We searched for the share of Te replaced by Se that brings the volume per atom of BaTe (rock salt) to 41.992 Å³ within 0.300 Å³, using PBEsol in GPAW 26.7.0. The calculations are limited to 0, 25, 50, 75 and 100 %.

First result: 37.178 Å³, at 75 %.

The value is too low. With only one point, the direction is unclear, so we try 50 %, which gives 38.879 Å³.

A linear estimate from the last two runs puts the target at about 4 %, so we run the closest setting, 0 %, and get 42.033 Å³.

That is within tolerance, so no further run is needed. The search took three runs.